We ask at which pressure the density of Nb (bcc) reaches 9.26 g/cm³, within 0.02 g/cm³. We answer this with PET-OMAD-S calculations in UPET. Calculations are available only at 0, 2, 4, 6 and 8 GPa.

We begin with 0 GPa, which gives 8.79 g/cm³. The result to date is too low. The next step follows from the fact that pressure raises the density. Setting 2 GPa gives 8.91 g/cm³. A linear estimate from the last two runs points to about 7.8 GPa. We run the closest available setting, 8 GPa. This yields 9.25 g/cm³. The target, 9.26 g/cm³, is thus met within the tolerance. In total the search took three runs.

The following table records each run in the sequence in which it was carried out.

```
pressure (GPa)  density (g/cm³)
0                          8.79
2                          8.91
8                          9.25
```